The aim was to find which of 9 crystals of space group Pmmm had a transverse speed of sound of 3.03 km/s, within 0.04 km/s. The transverse speed of sound was calculated with PBEsol in SIESTA, one candidate at a time. Values of the mean nearest-neighbour distance, taken from earlier calculations, were available for all candidates and are listed below.

| candidate | mean nearest-neighbour distance (Å) |
|---|---|
| TiVGe2 | 2.57 |
| TiCoCu2 | 2.36 |
| CuRh3 | 2.62 |
| TaW2Mo | 2.75 |
| TaNbW2 | 2.77 |
| CuPd3 | 2.65 |
| TiTaW2 | 2.74 |
| TaVW2 | 2.72 |
| NaLi3H4 | 2.05 |

Among crystals of space group Pmmm, a larger mean nearest-neighbour distance had mostly gone with a lower transverse speed of sound in earlier results, and the candidates were chosen accordingly.

The search started with TiTaW2, for which the result was 2.14 km/s. This was too low, so a crystal with a smaller mean nearest-neighbour distance came next: TiVGe2, with 2.57 Å. It gave 3.03 km/s. The result matched the target of 3.03 km/s within the tolerance, so this crystal was the one sought.